# Finding the biaxial strain in the (001) plane that gives ZrHfO4 (Pc) a chosen band gap

Our task is to find the biaxial strain in the (001) plane for which the band gap of ZrHfO4 (Pc) comes to 4.343 eV, allowing a deviation of 0.008 eV. The calculations are done with SCAN in VASP. The structures themselves come from an earlier relaxation with r2SCAN, not from the method used for the properties. The calculations can only be run at the following settings: -1, -0.5, 0, +0.5 and +1 %.

Our first calculation is at −0.5 %. The result is 4.476 eV. This is too high, and a single run does not tell us which way to go. So we make a second run, at +0.5 %, which gives 4.392 eV. Drawing a straight line through the last two results, we expect the target near +1.08 %. We take the closest setting we can, +1 %, and get 4.348 eV. This meets the target within the tolerance, and the search stops here. All together, three runs were made.